At what biaxial strain in the (001) plane does KNaPt4Se3S3 (Cm) reach a minimum direct gap of 0.921 eV, within 0.006 eV? I worked it out with PBE calculations in GPAW 26.7.0. For this I'm restricted to runs at -1.6, -0.8, 0, +0.8 and +1.6 %.

At 0 % the first calculation gives 0.991 eV. That is too high, and one run doesn't tell me which way to go, so I made a second run at -0.8 %. It gives 1.018 eV. A straight line through the last two runs reaches the target at about +2.07 %. The nearest setting I can use is +1.6 %, which gives 0.925 eV. That falls inside the tolerance, and the search took three runs in total.